# Target density for Pd (fcc): a search over share of Pd replaced by Au

At which share of Pd replaced by Au does the density of Pd (fcc) reach 15.40 g/cm³, within 0.30 g/cm³? I answer this with PBE calculations in the unnamed code. Runs are available at 0, 25, 50, 75 and 100 % and at no other settings.

The first run, at 25 %, gives 13.44 g/cm³. The value falls short of the target. With only one run I cannot tell which way to go, so I try 50 %, which gives 15.20 g/cm³. This meets the target within the tolerance, which ends the search after two runs.